# How the biaxial strain in the (0001) plane sets the in-plane stress of MgZnSn2O6 (R3)

The aim here is to find the biaxial strain in the (0001) plane at which MgZnSn2O6 (R3) has an in-plane stress of −2.989 GPa, to within 0.700 GPa, using PBE in VASP 6.6.1. Runs can be carried out at -2, -1, +1 and +2 % but not in between or beyond these settings.

Our first run is at +2 % and gives 6.409 GPa. So far the value is too high. Since more stretching needs more tensile stress, the next run moves to the side that this points to, with +1 %, and gives 3.295 GPa. A linear estimate from the last two results puts the target near −1.0 %. We therefore run at −1 %, the closest available setting, and obtain −3.458 GPa. Since this lies within the tolerance, no further runs are needed.